To find the thickness of a film with (101) faces at which the surface energy of Ta2Ni (I4/mcm) is 3.067 J/m², within 0.005 J/m², I ran a series of calculations with LDA in Quantum ESPRESSO. I should add that I can only run the calculations at 3.8, 5.6, 7.5 and 9.4 Å and at nothing in between.

The first setting was 9.4 Å, with a result of 3.156 J/m². Since the starting run sat at the extreme end of the range and its result was already too high, the search could only move the other way. I tried 7.5 Å next and got 3.150 J/m². The change was in the right direction, only too small, so I moved further to 5.6 Å. That gave 3.148 J/m². Going on in the same direction, to 3.8 Å, seemed the natural next step, since the last one had not gone far enough. The result there was 3.065 J/m². Since this lies within the tolerance, the search was complete after four runs.